Task: find the share of Zr replaced by Hf at which the band gap of ZrO2 (P4_2/nmc) reaches 4.880 eV, within 0.030 eV. We answer this with r2SCAN calculations in the unnamed code. The available settings are 0, 25, 50, 75 and 100 %. No other values can be used.

We start at 25 %. The result is 4.723 eV.
The value is too low. We do not yet know the direction. A second run at 0 % gives 4.601 eV.
A linear estimate from the last two runs gives about 57 %. The nearest setting available is 50 %. There we get 4.875 eV.
We are close enough to 4.880 eV now, so we stop. In total we made three runs.